### Adjusting the pressure to set the minimum direct gap of NaF (rock salt)

For NaF (rock salt), the question is which pressure brings the minimum direct gap to 6.49 eV, within 0.02 eV. Runs with LDA in Elk settle it. The structures used here are not relaxed with the present method but had been relaxed earlier with PBEsol. For this question the available settings are 0, 1.5, 3, 4.5 and 6 GPa, and the answer must be drawn from among them.

A first calculation at 0 GPa yields 5.98 eV. A value that is too low at the very edge of the range leaves only one side to search. Of the settings on that side, 1.5 GPa comes next. It gives 6.14 eV. A linear estimate from the last two runs places the target near 4.8 GPa. We take the nearest available setting, 4.5 GPa, and obtain 6.41 eV. A straight line through the last two runs reaches the target at about 5.4 GPa. The nearest setting available is 6 GPa, which gives 6.53 eV. No available setting reaches 6.49 eV within the tolerance. The target lies between the results for the neighbouring settings 4.5 GPa and 6 GPa, but neither result is close enough. The closer of the two is 6 GPa, with 6.53 eV. A straight line between the two results reaches the target at about 5.5 GPa.